# A hunt through crystals that contain molybdenum for a target volume per atom

Out of 11 crystals that contain molybdenum, which one comes to a volume per atom of 14.2 Å³, within 0.4 Å³? We check the candidates one after another with PET-OMAD-S in UPET.

The table below gives the mean atomic mass, which is known for all candidates:

| candidate | structure | mean atomic mass (u) |
|---|---|---|
| MoP | I4_1md | 63.5 |
| Mo3Sb7 | Im-3m | 114.0 |
| TaWMo2 | P2/m | 139.2 |
| Nb7MoN8 | Pmmm | 53.6 |
| Ta2Co3Mo3 | Amm2 | 103.3 |
| WMoC2 | P-3m1 | 76.0 |
| WMo2N3 | Cm | 69.6 |
| TiTaMo2 | P4/mmm | 105.2 |
| LiMo6Se8 | R-3 | 81.0 |
| NbMo2 | Fmmm | 94.9 |
| ZrMoCN | R3m | 53.3 |

For crystals that contain molybdenum, earlier results show that mean atomic mass and volume per atom tend to rise together: a higher mean atomic mass mostly means a larger volume per atom. We use this to pick the next candidate.

The search begins with WMoC2, giving 10.3 Å³.

The value lies below the target. A crystal with a higher mean atomic mass should help, so Ta2Co3Mo3 (103.3 u) is next, giving 14.0 Å³.

That matches the target of 14.2 Å³, so this crystal is the one the search was after.